This example searches 12 crystals of three elements for a volume per atom of 10.679 Å³, within 0.600 Å³. Using the unnamed code with PBEsol, we calculate the candidates one by one.

We start from the mean atomic mass, which is known for all candidates. It is listed here:

| candidate | structure | mean atomic mass (u) |
|---|---|---|
| Ga2Ni9Ge | P-3m1 | 61.7 |
| Rb2SnI6 | Fm-3m | 116.8 |
| InAlN2 | R3m | 42.5 |
| Zn3HgS4 | Pm | 65.6 |
| Cd3SeS2 | Imm2 | 80.1 |
| Sc2PC2 | I4/mmm | 29.0 |
| TaInS2 | P-6m2 | 90.0 |
| Sc2AlN3 | P2_1/m | 26.5 |
| Ca3ZnO | Pm-3m | 40.3 |
| Zn2HgTe3 | P1 | 119.0 |
| LaInO | P4/nmm | 89.9 |
| MnCo2Ge | Heusler | 61.4 |

Earlier results for crystals of three elements show that those with a higher mean atomic mass mostly have a larger volume per atom, and this guides the choice of candidates. The search starts with Cd3SeS2, which gives 25.782 Å³. This is above the target. A lower mean atomic mass should help. Sc2PC2 has a mean atomic mass of 29.0 u, and its result is 12.405 Å³. This is too high, so a crystal with a lower mean atomic mass comes next: Sc2AlN3, with 26.5 u. It gives 10.235 Å³. With this result the search ends: this crystal is the one that was looked for.